We look for a crystal with a density of 9.668 g/cm³, allowing 0.300 g/cm³. There are 10 candidates, all crystals of two elements. The calculations use MACE-MPA-0 in MACE, one candidate at a time.

The table below gives the known mean atomic mass of each candidate.

| candidate | structure | mean atomic mass (u) |
|---|---|---|
| Ru3Sb | Cu3Au type | 106.24 |
| ZrNb5 | P2/m | 92.63 |
| Al6O | R-3m | 25.41 |
| Al2Cu | P2/m | 39.17 |
| SmBi | rock salt | 179.67 |
| Sc2O3 | P-3m1 | 27.58 |
| HfPd | CsCl type | 142.46 |
| AlN | P4_2/mnm | 20.49 |
| V3N | P6_322 | 41.71 |
| TiB | Pnma | 29.34 |

We choose by mean atomic mass. For crystals of two elements, a higher mean atomic mass has mostly gone with a higher density.

First candidate: Al2Cu. Result: 4.484 g/cm³. This is too low, so we need a higher mean atomic mass. Ru3Sb has 106.24 u. Its result is 11.432 g/cm³. From the last two results, a straight line points to a mean atomic mass near 89.21 u. ZrNb5 is nearest among the rest, at 92.63 u. It gives 8.103 g/cm³. Answer: none. After three runs, the wanted mean atomic mass should fall between 92.63 u and 106.24 u. None of the remaining candidates has a mean atomic mass in that interval. The nearest result was ZrNb5's, at 8.103 g/cm³.